To find the thickness of a hydrogen-capped film with (11-20) faces at which the band gap of Si3Sn (P3m1) is 2.67 eV, within 0.09 eV, I ran a series of calculations with HSEsol in the unnamed code. For the structures, I took the ones previously relaxed with r2SCAN. Bear in mind that the calculations can be set up at 4, 6, 8 and 10 Å and at no other settings.

The first setting was 10 Å, with a result of 1.67 eV.

Since the starting run sat at the extreme end of the range and its result was already too low, the search could only move the other way. I tried 8 Å next and got 2.08 eV.

Since the last step helped but did not go far enough, I pushed on to 6 Å, where the result was 2.66 eV.

Since this lies within the tolerance, the search was complete after three runs.